The search covers 15 crystals that contain zirconium, looking for a mean nearest-neighbour distance of 2.426 Å give or take 0.030 Å. Each candidate is calculated in turn, with PBE in VASP.

Each candidate's mean atomic mass is known beforehand. The values are as follows.

```
candidate   structure  mean atomic mass (u)
ZrHfGe2O8       P-4m2                  45.2
Lu3ZrN4         Pm-3m                  84.0
Zr5SiN8          R-3m                  42.6
ZrCr2N3          Immm                  39.5
ZrSiSnO6           P2                  37.1
Zr2HfGeS8       P-42m                  57.5
SrCaZrTiO6     P4_2/m                  36.3
Zr3HfGe2C2       Cmm2                  77.7
BaCaZr2O6        Cmmm                  45.6
ZrNb             R-3m                  92.1
ZrHfV2H8         R-3m                  31.6
ZrTi2RuO8        Immm                  34.7
Zr3Se          P6_322                  88.2
Zr4C3N           R-3m                  51.9
Sc4ZrHfO10       Amm2                  38.1
```

Earlier results suggest a rule for crystals that contain zirconium. Those with a higher mean atomic mass mostly show a larger mean nearest-neighbour distance, and the next candidate is picked accordingly.

The first candidate is SrCaZrTiO6, with a mean nearest-neighbour distance of 2.102 Å. The result falls short. Choosing a higher mean atomic mass leads to Zr4C3N (51.9 u), which gives 2.319 Å. Linear estimate from the last two results: a mean atomic mass of about 59.6 u. The closest remaining candidate is Zr2HfGeS8, at 57.5 u. It gives 2.438 Å. Having found the crystal that meets the target, the search stops after three runs.